Sought: the biaxial strain in the (010) plane at which SiGe (Imm2) has a volume per atom of 21.38 Å³, within 0.02 Å³. Calculations with PET-OMAD-S in UPET 0.3.1. Runs are possible only at -0.5, 0, +0.5 and +1 %.

First run at 0 % gives 21.22 Å³. As stretching a crystal usually gives it more volume, a value that is too low points to +0.5 %. That run gives 21.37 Å³. The search is complete after two runs, as this result lies within tolerance.